**Setting isotropic strain to reach a given volume per atom in Cu2ZnSnS4 (I-4)**

Cu2ZnSnS4 (I-4): vary isotropic strain until the volume per atom is 20.64 Å³ (tolerance 0.09 Å³). Calculated with PBE using the unnamed code. Runs are available only at -5.5, 0, +0.71 and +4.84 %.

Start at 0 %. Result: 20.44 Å³. Value so far is too low. Since a stretched lattice has more volume per atom, the next setting is +4.84 %, which gives 23.55 Å³. Target lies between the results at 0 % and +4.84 %. Next run at +0.71 %: 20.88 Å³. Search ends without a match. The target, 20.64 Å³, falls between the results for the adjacent settings 0 % and +0.71 %, and both miss the tolerance. 0 % comes closest with 20.44 Å³. A straight line between them crosses the target near +0.32 %.